At which share of P replaced by As does the bulk modulus of MgP4 (P2_1/c) come to 53 GPa, within 1 GPa? This is answered with PET-OMat-S in UPET. Runs are available only at 12.5, 50, 75 and 100 %.

The first setting is 50 %. It gives 48 GPa. This lies below the target. To find the direction, a second run is made at 75 %. The result is 45 GPa. A straight line through the last two runs reaches the target at about 8 %. The nearest setting available is 12.5 %. It gives 53 GPa. This is within the tolerance. The search ends here.